**A crystal with the wanted density of states near the Fermi level among crystals with the cubic Laves structure**

Goal: find which of 9 crystals with the cubic Laves structure has a density of states near the Fermi level of 1.572 states/eV per atom, within 0.020 states/eV per atom. Candidates are calculated one at a time with PBE in VASP. Known mean nearest-neighbour distance of the candidates, from earlier calculations:

| candidate | mean nearest-neighbour distance (Å) |
|---|---|
| Hg2Bi | 3.2482 |
| TaCr2 | 2.5907 |
| CdAg2 | 2.9390 |
| HfFe2 | 2.6101 |
| LuAl2 | 2.9009 |
| Cr2Mo | 2.5436 |
| SrPd2 | 2.9668 |
| LuFe2 | 2.6717 |
| Zn2Pb | 2.9786 |

Earlier results for crystals with the cubic Laves structure show that those with a larger mean nearest-neighbour distance mostly have a lower density of states near the Fermi level. This guides the choice.

We start with Hg2Bi. Its density of states near the Fermi level comes out as 0.522 states/eV per atom.

Since the value is too low, we pick TaCr2, whose mean nearest-neighbour distance is smaller at 2.5907 Å. The result is 0.979 states/eV per atom.

The value falls short, so we choose a smaller mean nearest-neighbour distance. Cr2Mo, with 2.5436 Å, gives 1.585 states/eV per atom.

With the target, 1.572 states/eV per atom, met, this is the crystal sought. The search ends after three runs.